For ZrH2 (I4/mmm), the task is to find the pressure at which the maximum zone-centre phonon frequency without LO shift equals 1303 cm⁻¹ to within 7 cm⁻¹. The runs below are PET-OMAD-S calculations done in UPET 0.3.1. Calculations are available at 0, 5, 10 and 15 GPa and at no other settings.

The search begins with a run at 10 GPa, which gives 1346 cm⁻¹. We are above the target, but one run cannot tell us the direction. A second run at 0 GPa gives 1250 cm⁻¹.

A straight line through the last two runs reaches the target at about 5.5 GPa. The nearest available setting is 5 GPa, which gives 1298 cm⁻¹. That is close enough to 1303 cm⁻¹, and no further runs are needed.